Among 9 crystals that contain antimony, one with a c-axis lattice thermal conductivity at 300 K of 52.90 W/(m K) is sought, within 1.00 W/(m K). The candidates are calculated one by one with PET-MAD-S 1.6 in UPET.

The table below lists the transverse speed of sound of each candidate. These values come from earlier calculations.

```
candidate   structure  transverse speed of sound (km/s)
Al3SbAsP         P3m1                             3.185
InAlSb2           R3m                             2.127
Al2GaSbP2        P3m1                             3.228
Al3GaInSb5        R3m                             2.294
B5SbAsP3          R3m                             5.473
GaInSbAs         P3m1                             2.270
Cu2AgSbSe4      I-42m                             1.636
GaB2SbAs2        P3m1                             3.518
In3SbAsP         P3m1                             2.121
```

For crystals that contain antimony, earlier data link transverse speed of sound and c-axis lattice thermal conductivity at 300 K. A higher transverse speed of sound mostly comes with a higher c-axis lattice thermal conductivity at 300 K. The search follows this link.

First, Al2GaSbP2 is calculated. It gives 17.59 W/(m K). The last result is too low. A higher transverse speed of sound should help, so B5SbAsP3 (5.473 km/s) is calculated. It gives 53.30 W/(m K). This crystal is the one that was searched for.